# How the biaxial strain in the (0001) plane controls the mean nearest-neighbour distance of GaSe (P6_3mc)

We seek the biaxial strain in the (0001) plane at which GaSe (P6_3mc) has a mean nearest-neighbour distance of 2.467 Å. A deviation of 0.002 Å is accepted. The mean nearest-neighbour distance is calculated with PBE+D3(BJ), using the unnamed code. Calculations are available only at the following settings: -2.4, -1.2, 0, +1.2 and +2.4 %.

The search starts at 0 %, which gives 2.459 Å. The current value is too low. We recall that stretching a crystal usually moves its atoms apart. This points to +2.4 % as the next setting, and the calculation gives 2.475 Å. A straight line through the two latest results suggests about +1.2 %. Since +1.2 % is the nearest setting, we run there. It gives 2.467 Å. This lies within the tolerance of the target, so the search ends.